This part of the data set looks for a crystal among 12 crystals of two elements whose effective electron mass is 0.388 mₑ, to within 0.020 mₑ. Candidates are calculated one after the other with GLLB-SC in GPAW. The crystal structures used here had already been relaxed with r2SCAN before these calculations were run. The table below shows the band gap of every candidate, as known from earlier calculations.

```
candidate          band gap (eV)
InS (Pnnm)                  2.46
Si5Sn (P3m1)                0.30
SiO2 (I4/mmm)              10.20
SnC (zinc blende)           1.12
BAs (zinc blende)           1.73
InBr (Cmcm)                 1.87
LiCl (rock salt)           10.53
TiO2 (Fd-3m)                5.71
SiO2 (P6_222)               9.83
SnC (P6_3mc)                1.24
NaBr (Cmcm)                 7.58
PbSe (rock salt)            1.01
```

Among crystals of two elements, earlier results indicate that a larger band gap mostly goes with a larger effective electron mass, so the search was steered by the band gap of each candidate.

1. Calculating Si5Sn first yields an effective electron mass of 0.296 mₑ.
2. To bring the value up, the search turns to BAs, which has a larger band gap of 1.73 eV. Its result is 0.292 mₑ.
3. Contrary to the rule of thumb, BAs took the value further from the target. The band gap evidently does not decide the outcome by itself, and the search goes on. Being below the target, this calls for a larger band gap. The next candidate is therefore InBr, whose band gap of 1.87 eV leads to 0.262 mₑ.
4. With InBr, the result moved the wrong way despite the rule of thumb, so other factors besides the band gap play a part. The search is continued. Since the value lies below the target, the search moves to a larger band gap and takes InS (2.46 eV), which yields 0.392 mₑ.

With this the search ended, since this crystal meets the target of 0.388 mₑ, after four runs in total.